Goal: a band gap of 1.735 eV ± 0.060 eV among 15 crystals of space group Cm that contain phosphorus. Candidates are calculated one by one (rSCAN, GPAW). All structures had been relaxed with r2SCAN first.

Known mean atomic mass of each candidate:

```
candidate	mean atomic mass (u)
In3AsP2	80
AlGa3As3P	61
Ga2In4AsP5	69
Ga4In2As3P3	69
TaNbP2	84
AlGa3As2P2	56
AlGa3SbAsP2	62
Ga4Sb2AsP	79
Ga2In4As5P	84
AlGa3Sb2P2	68
Ga2InP3	58
Al6GaAs6P	51
Ga2AsP	61
Ga4SbAsP2	67
Ga2InSbAsP	80
```

The choice is guided by earlier results for crystals of space group Cm that contain phosphorus: a higher mean atomic mass mostly means a smaller band gap.

For AlGa3SbAsP2, tried first, the band gap comes out at 0.777 eV. Too low. Next is Al6GaAs6P, whose mean atomic mass is lower (51 u). Result: 1.756 eV. This is the crystal sought. The search took two runs.